Among 8 crystals of three elements, a crystal with a longitudinal speed of sound of 4.993 km/s, within 0.080 km/s, was sought. Candidates were calculated one after another using PBEsol+D3 in SIESTA. Values of mean atomic mass, available in advance for all candidates, are listed here.

```
candidate         mean atomic mass (u)
AlAgS2 (I-42d)                      50
Ca2AsCl (R-3m)                      48
Mg2TeSe (Pmn2_1)                    64
Zn2TeSe (Pmn2_1)                    84
In2HgS4 (I-4)                       80
ZnIn2O4 (spinel)                    51
Zn4TeSe3 (P-43m)                    78
Ca4H7F (P-43m)                      16
```

The choice was guided by earlier results for crystals of three elements: in most of them, a higher mean atomic mass came with a lower longitudinal speed of sound.

Mg2TeSe was calculated first and gave 4.099 km/s. Since the last result fell short of the target, Ca2AsCl was tried next, as its mean atomic mass of 48 u was lower. It gave 4.759 km/s. To bring the value up toward the target, Ca4H7F was taken next for its lower mean atomic mass of 16 u. The result was 6.878 km/s. Outcome of the search: no match. Following the results and the rule used to choose candidates, the mean atomic mass of the wanted crystal was expected to lie between 16 u and 48 u. No untried candidate was in that window. The closest value, 4.759 km/s, came from Ca2AsCl.